This section determines which pressure brings the change in volume per atom of Mg4ZnCdO6 (P2/m) to −8.120 % within 0.300 %, using SevenNet-0+D3(BJ) in SevenNet. Calculations are available only at 4, 8, 12 and 16 GPa.

At 8 GPa, the starting point, the value is −4.694 %. The value exceeds the target, but one run alone does not reveal the direction to go. A second run at 16 GPa gives −8.323 %.

This lies within the tolerance, and the search ends after two runs. Interpolation between the runs places the exact value of −8.120 % at about 15.55 GPa.